Runs with r2SCAN+D3(BJ) in VASP 6.6.1 are used to find a crystal with an effective hole mass of 0.42 mₑ, within 0.10 mₑ. There are 11 sheets that contain sulfur to choose from, and they are calculated one at a time.

The band gap of each candidate is known from earlier calculations. The table lists these values.

| candidate | form | band gap (eV) |
|---|---|---|
| InS | 2 layers | 1.87 |
| GaInS3 | 2 layers | 2.50 |
| WS2 | 4 layers | 1.28 |
| ZrHfS4 | 2 layers | 1.47 |
| Hf2SnS6 | 2 layers | 1.36 |
| GeSn3S8 | 2 layers | 1.50 |
| Hf2Se3S | 3 layers | 0.88 |
| Ga2TeS | single layer | 1.36 |
| Hf2TiS6 | single layer | 0.90 |
| In6TeSe2S3 | single layer | 1.83 |
| Ga2In2Se3S | 2 layers | 1.59 |

Within sheets that contain sulfur, the effective hole mass is mostly larger where the band gap is larger. This rule from earlier results directs the search. The first candidate is Ga2TeS. Its effective hole mass comes out as 0.19 mₑ. This is below the target. The next crystal is ZrHfS4, whose band gap of 1.47 eV is larger. It gives 0.28 mₑ. A linear estimate gives about 1.64 eV for the band gap. Among the remaining crystals, Ga2In2Se3S at 1.59 eV is nearest. It gives 3.03 mₑ. The straight line through the last two results points to a band gap of about 1.48 eV. The next candidate is GeSn3S8, at 1.50 eV. Its value is 0.42 mₑ. The target of 0.42 mₑ is reached within the tolerance. This crystal is the answer, found after four runs.